The aim is to find which of 15 crystals that contain zinc has a minimum direct gap of 1.3 eV, to within 0.1 eV. The minimum direct gap is calculated with PBEsol in GPAW, one candidate at a time. Before these calculations, the crystal structures were relaxed with LDA. For every candidate, the mean atomic mass is known in advance:

| candidate | mean atomic mass (u) |
|---|---|
| Zn4WO7 (F-43m) | 46.4 |
| Zn2SiGeN4 (P2_1) | 35.9 |
| MgZn3Cd2Se6 (P31m) | 76.6 |
| Cs2ZnS2 (Ibam) | 79.1 |
| Zn2SeS (P3m1) | 60.4 |
| MgZn3Pb2Se6 (P31m) | 92.4 |
| TiZnMoO6 (Cm) | 33.9 |
| Zn3TeS2 (P3m1) | 64.6 |
| TiZnTeO6 (Cm) | 37.4 |
| ZnHgF4 (Cmmm) | 57.0 |
| Mg2ZnO3 (P-3m1) | 27.0 |
| LiZnSb (P6_3mc) | 64.7 |
| ZnCd3Te2Se2 (Cmm2) | 102.0 |
| MgZn2CdO4 (Pm) | 41.4 |
| Ca5ZnO6 (P-3m1) | 30.1 |

For crystals that contain zinc, previous results indicate that the mean atomic mass and the minimum direct gap tend to move in opposite directions, a higher mean atomic mass mostly accompanying a smaller minimum direct gap. The next candidate is chosen with this in mind. Beginning with Zn4WO7, the result is 2.8 eV. Since the result exceeds the target, MgZn3Cd2Se6 is chosen next for its higher mean atomic mass of 76.6 u. Its value is 1.1 eV. That falls short, so the next candidate is Zn3TeS2, with a lower mean atomic mass of 64.6 u. The calculation gives 0.3 eV. With Zn3TeS2 the result moves the wrong way, so the mean atomic mass is only a rough guide. The search continues from here. Since the result falls short of the target, ZnHgF4 is chosen next for its lower mean atomic mass of 57.0 u. Its value is 1.3 eV. This crystal matches the target within the tolerance and is the one sought.